We want the strain along a shortest lattice vector under uniaxial stress at which MoTe2 (single layer) has an electron affinity of 3.765 eV, give or take 0.010 eV. The runs below use PBEsol in Quantum ESPRESSO 7.5. Only the following settings are available for the runs: 0, +1.2, +2.4 and +4.8 %.

The run at 0 % is the starting point, and it yields 3.709 eV. The first run already used the setting at the end of the range, and the value came out too low. That leaves only the settings on one side to try, so the next run was +1.2 %. It gave 3.770 eV. That is within the tolerance, so the search stops here. For exactly 3.765 eV, interpolation between the runs gives about +1.10 %.